Which of 10 crystals of space group P3m1 has a minimum optical phonon frequency of 39.62 cm⁻¹, within 3.00 cm⁻¹? We calculate the minimum optical phonon frequency for one candidate at a time, using PBEsol in the unnamed code.

Earlier calculations give the bulk modulus of each candidate. The table below lists these values.

```
candidate,bulk modulus (GPa)
Ga5InP6,80
Zn2Cd2Te3Se,46
MgZnCuO3,137
InAuPdGe,107
Al2Ga4Sb3P3,63
AlGa5As2P4,73
Zr2HfCN2,262
Mg2ZnCdS4,62
Hf2VCN2,269
AlCuIrRu,225
```

Earlier results for crystals of space group P3m1 show that those with a higher bulk modulus mostly have a higher minimum optical phonon frequency. We use this to guide the choice. We begin with InAuPdGe. Its minimum optical phonon frequency comes out as 78.93 cm⁻¹. We are above the target, so the next crystal should have a lower bulk modulus. Zn2Cd2Te3Se fits, with 46 GPa, and gives 23.61 cm⁻¹. Drawing a straight line through the last two results, we expect the target near a bulk modulus of 64 GPa. The closest remaining candidate is Al2Ga4Sb3P3 at 63 GPa, and it gives 33.17 cm⁻¹. From the last two points, a straight line gives a bulk modulus of about 74 GPa for the target. We pick AlGa5As2P4, whose bulk modulus of 73 GPa is nearest, and obtain 41.28 cm⁻¹. That value is near enough to the target, and we stop here with this crystal.